So, for Sr2NCl (R-3m): which biaxial strain in the (0001) plane brings its maximum zone-centre phonon frequency without LO shift to 398 cm⁻¹, to within 2 cm⁻¹? We'll work it out with PBEsol, using VASP. The runs are limited to -2, -1, 0, +1 and +2 %, with nothing in between.

The first run, at 0 %, gives 388 cm⁻¹. That's too low, and from one run we can't tell which way to go, so we try +2 %. It gives 368 cm⁻¹. From a straight line through the last two runs, the target should be around -1.0 %. We run at -1 %, the nearest available setting, and get 398 cm⁻¹. This result meets the target within the tolerance, and with three runs made, we're finished.